### Determination of the biaxial strain in the (0001) plane yielding a specified density for VWSeS3 (P3m1)

A density of 6.40 g/cm³, within 0.02 g/cm³, was sought for VWSeS3 (P3m1) by varying the biaxial strain in the (0001) plane. All runs were performed with PBE+D3(BJ) in the unnamed code. Calculations can be performed only at the following settings: -0.8, 0, +0.8 and +1.6 %.

Initially, a value of 6.43 g/cm³ was obtained at 0 %. The result up to this point was too high. This, together with the fact that stretching a crystal usually lowers its density, led to +1.6 % being calculated next, and 6.27 g/cm³ was obtained. Since the target falls between the values obtained at 0 % and +1.6 %, the next run was placed at +0.8 %, giving 6.35 g/cm³. The search was concluded without success. Neighbouring settings 0 % and +0.8 % give results on either side of 6.40 g/cm³, but outside the tolerance. A linear estimate puts the target at roughly +0.30 %, while the best available result is 6.43 g/cm³, for 0 %.

In the following table, each run is listed in the order of its execution.

\begin{tabular}{lr}
\hline
strain (\%) & density (g/cm³) \\
\hline
0 & 6.43 \\
1.6 & 6.27 \\
0.8 & 6.35 \\
\hline
\end{tabular}